Matching a wanted mean nearest-neighbour distance within a set of crystals of space group Pm

Here we search 11 crystals of space group Pm for a mean nearest-neighbour distance of 2.55 Å, allowing 0.04 Å. The calculations use PBEsol in VASP 6.6.1 and treat one candidate at a time.

The table below lists the mean atomic mass of each candidate, which is already known.

| candidate | mean atomic mass (u) |
|---|---|
| Nb2SnPb3O9 | 71 |
| Zr2N2O | 45 |
| Si2PbN4 | 46 |
| TaPSe2O2 | 67 |
| Zr2HfWSi4 | 82 |
| CuAg5Ge2 | 94 |
| HfTi2Ni2Si3 | 59 |
| SiGeSn2O8 | 39 |
| ZnHgSi2B4C2 | 39 |
| LiAg5Sn2 | 98 |
| WSnO5 | 55 |

For crystals of space group Pm, earlier results suggest a simple trend: the mean atomic mass and the mean nearest-neighbour distance tend to rise together, so a higher mean atomic mass mostly means a larger mean nearest-neighbour distance. We let this trend guide the search.

The calculation for ZnHgSi2B4C2 comes first and gives 1.87 Å. Since the value is too low, the next candidate should have a higher mean atomic mass. We take Zr2HfWSi4, with 82 u, which gives 2.54 Å. With this, the target of 2.55 Å is met, and the search among the crystals ends.